This section searches 9 crystals of space group P31m for a minimum direct gap of 0.637 eV, within 0.060 eV. Calculations are done individually with CP2K, using LDA. The input structures were relaxed with PBEsol prior to this work. For all candidates the mean atomic mass is available in advance:

| candidate | mean atomic mass (u) |
|---|---|
| Al3GaB2P6 | 29.8 |
| Pb3SeS2 | 127.4 |
| YSc3Al3In2N9 | 36.7 |
| AlIn2B3N6 | 31.1 |
| YSc3Ga3In2N9 | 43.8 |
| Cd3SeS2 | 80.1 |
| ScAl3In2N6 | 36.6 |
| SiGe5Sn3C9 | 47.5 |
| Al3GaB2As6 | 51.8 |

The selection uses a trend from earlier results for crystals of space group P31m: where the mean atomic mass is higher, the minimum direct gap is mostly smaller.

Starting with YSc3Ga3In2N9, the result is 1.942 eV. The result exceeds the target. The next candidate has a higher mean atomic mass: Cd3SeS2 (80.1 u), which gives 0.651 eV. With this result the target of 0.637 eV is met. This is the crystal sought.